Given 10 cadmium-doped crystals, we look for one whose maximum gap near the Fermi level equals 3.6 eV within 0.1 eV, calculating candidates one by one with r2SCAN+D4 in the unnamed code.

From earlier calculations, the candidates have the following distance to the site's neighbours:

| candidate | crystal structure | defect | mean distance to neighbours (Å) |
|---|---|---|---|
| GaCuTe2 | I-42d | Cd-doped, cell of 40 atoms | 2.78 |
| ZnInAsSe | R3m | Cd-doped, cell of 28 atoms | 2.67 |
| BaCu2O2 | I4_1/amd | Cd-doped, cell of 30 atoms | 2.26 |
| AlGaInP3 | P3m1 | Cd-doped, +1% biaxial strain in the (0001) plane, cell of 24 atoms | 2.52 |
| AlN | wurtzite | Cd-doped, cell of 72 atoms | 2.15 |
| ZnCN2 | I-42d | Cd-doped, cell of 48 atoms | 2.20 |
| Li2O | antifluorite | Cd-doped, cell of 48 atoms | 2.28 |
| ZnAg2SiS4 | Pc | Cd-doped, cell of 32 atoms | 2.51 |
| InAgO2 | R-3m | Cd-doped, cell of 28 atoms | 2.29 |
| Ag3SO4F | P-43m | Cd-doped, cell of 36 atoms | 2.32 |

Among cadmium-doped crystals, a larger distance to the site's neighbours mostly goes with a smaller maximum gap near the Fermi level, according to earlier results. The search uses this rule.

We begin with Cd-doped AlGaInP3 and obtain 1.3 eV.

This is too low, so a crystal with a smaller distance to the site's neighbours is tried next: Cd-doped AlN, whose distance to the site's neighbours is 2.15 Å. It gives 4.2 eV.

The value exceeds the target, so the choice moves to a larger distance to the site's neighbours. Cd-doped Li2O (2.28 Å) gives 3.5 eV.

The condition is satisfied, and the search is complete after three runs.